Question: for which biaxial strain in the (001) plane is the density of YSc5N6 (Pmmm) equal to 4.718 g/cm³, within 0.010 g/cm³? I settle it with calculations at the r2SCAN level in VASP 6.6.1. Runs are only possible at -3, -2, -1 and 0 %.

My first calculation is at 0 %, and the result is 4.578 g/cm³. The result is too low. I know that stretching a crystal usually lowers its density, so the next setting is -2 %. It gives 4.720 g/cm³. I am now within the tolerance of the target and stop after two runs.